The search described below seeks the pressure at which Si3N4 (P31c) has a mean nearest-neighbour distance of 1.7323 Å, within 0.0007 Å, with every run done with PBE in GPAW 26.7.0. Runs are available at 0, 1.5, 3 and 6 GPa and at no other settings, which means the setting in question can only be one of these.

The search begins at 0 GPa, where the result is 1.7452 Å. It is known that pressure usually brings the atoms closer together. With the current value too high, this pointed the search toward 1.5 GPa, and the run there gave 1.7418 Å. From a straight line through the last two runs, the target should be reached at about 5.7 GPa. The next run is therefore made at 6 GPa, the nearest setting available, and gives 1.7321 Å. This satisfies the tolerance, and the search is complete.